The volume per atom of YScGaN3 (Imm2) as a function of pressure

I sought the pressure at which the volume per atom of YScGaN3 (Imm2) comes to 11.61 Å³ with a tolerance of 0.04 Å³, running SevenNet-l3i5 calculations in SevenNet at several settings. The available data are limited to the settings 0, 5, 10 and 15 GPa.

A first calculation at 0 GPa yields 12.19 Å³. The search has so far produced a value that is too high. As pressure lowers the volume per atom, the setting to try next is 10 GPa. Its result is 11.62 Å³. The result falls within the tolerance, and two runs were enough to reach it.